Which of 10 crystals that contain gallium has a density of 6.868 g/cm³ within 0.100 g/cm³? Density is calculated one candidate at a time with LDA in GPAW 26.7.0.

The candidates with their known mean atomic mass:

```json
[
  {"candidate": "GaIn2AsP2 (I-4m2)", "mean atomic mass (u)": 72.7},
  {"candidate": "Al3GaAsP3 (Cm)", "mean atomic mass (u)": 39.8},
  {"candidate": "YGa3 (Cu3Au type)", "mean atomic mass (u)": 74.5},
  {"candidate": "Ga5As4P (Imm2)", "mean atomic mass (u)": 67.9},
  {"candidate": "AlGaTeSe (P3m1)", "mean atomic mass (u)": 75.8},
  {"candidate": "Ga3AlAs4 (P-4m2)", "mean atomic mass (u)": 67.0},
  {"candidate": "Al2GaAs3 (P3m1)", "mean atomic mass (u)": 58.1},
  {"candidate": "Al2GaAsP2 (Imm2)", "mean atomic mass (u)": 43.4},
  {"candidate": "GaAgO2 (R-3m)", "mean atomic mass (u)": 52.4},
  {"candidate": "AlGaSbP (P3m1)", "mean atomic mass (u)": 62.4}
]
```

Earlier results for crystals that contain gallium show that a higher mean atomic mass mostly goes with a higher density. This guides the choice of candidates.

Al3GaAsP3 first. Its density comes out as 3.204 g/cm³. Since the result falls short, the next pick has a higher mean atomic mass: YGa3 at 74.5 u, yielding 6.859 g/cm³. Close enough to 6.868 g/cm³, so this is the crystal sought.